Which of 17 crystals of space group Cmmm has a density of 4.71 g/cm³, within 0.30 g/cm³? The density is calculated with PBE in VASP for one candidate at a time.

Already known for each candidate is the mean atomic mass, given in the following table.

| candidate | mean atomic mass (u) |
|---|---|
| OsH4 | 38.9 |
| SnS | 75.4 |
| Al3Cu | 36.1 |
| ZnPd4F3 | 68.5 |
| BaHf2O4 | 79.8 |
| AlSn4 | 100.4 |
| TaWC2 | 97.2 |
| Zn3S4 | 46.3 |
| Al3Si2I | 44.0 |
| Tb3YPb | 154.6 |
| KPd2Se2I | 89.5 |
| Si3Ge | 39.2 |
| Sc4SiS2 | 38.9 |
| PdSnS4 | 58.9 |
| MgTi2N | 33.5 |
| LiTa3O4 | 76.7 |
| Ti2H | 32.2 |

Since earlier results for crystals of space group Cmmm show a higher mean atomic mass mostly going with a higher density, the candidates are chosen accordingly.

The first candidate is Sc4SiS2, and its density comes out as 3.17 g/cm³. Next, because the value is too low, comes PdSnS4, whose mean atomic mass of 58.9 u is higher. Its result is 4.54 g/cm³. The crystal thus meets the target within the tolerance, and the search ended.